**Matching a target formation energy within crystals of space group Pm that contain chlorine**

The question is which of 10 crystals of space group Pm that contain chlorine reaches a formation energy of -1.09 eV/atom, within 0.07 eV/atom. Each candidate is calculated in turn, with PET-OMat-S in UPET.

The mean nearest-neighbour distance of every candidate is known from earlier calculations:

```
candidate   mean nearest-neighbour distance (Å)
Na2PH2Cl                                   2.10
GeSnPb2Cl8                                 2.69
Li2PH2Cl                                   1.92
LaBrCl2                                    2.99
Li2SbH2Cl                                  2.05
Ce2Br3Cl3                                  2.98
Na2AsH2Cl                                  2.16
Na2SbH2Cl                                  2.27
LiCuBrCl                                   2.39
Na2H2NCl                                   1.79
```

For crystals of space group Pm that contain chlorine, earlier results link mean nearest-neighbour distance and formation energy. A larger mean nearest-neighbour distance mostly comes with a lower formation energy. The choice below follows this.

LaBrCl2 is calculated first. The formation energy is -2.48 eV/atom. Too low. So the next candidate has a smaller mean nearest-neighbour distance. This is Na2AsH2Cl, at 2.16 Å. Result: -0.63 eV/atom. A straight line through the last two results puts the target at a mean nearest-neighbour distance of about 2.37 Å. Of the candidates left, LiCuBrCl comes nearest with 2.39 Å, and it gives -1.13 eV/atom. It meets the target of -1.09 eV/atom within the tolerance. The search stops after three runs.